## Biaxial strain in the (0001) plane as a control on the band gap of Zr3SeS5 (R3)

Which biaxial strain in the (0001) plane gives Zr3SeS5 (R3) a band gap of 1.115 eV, within 0.005 eV, is the question here, and calculations with r2SCAN+D3(BJ) in the unnamed code settle it. Only the settings -1, -0.5, 0, +0.5 and +1 % enter the calculations, so the answer must come from among them.

We begin at +0.5 % and obtain 1.096 eV. We need a second point to find the direction, as the result is too low. At -0.5 %, the calculation yields 1.050 eV. The two most recent runs define a straight line that meets the target at about +0.91 %. The run at +1 %, the nearest available setting, gives 1.117 eV. With this result inside the tolerance, the search concludes.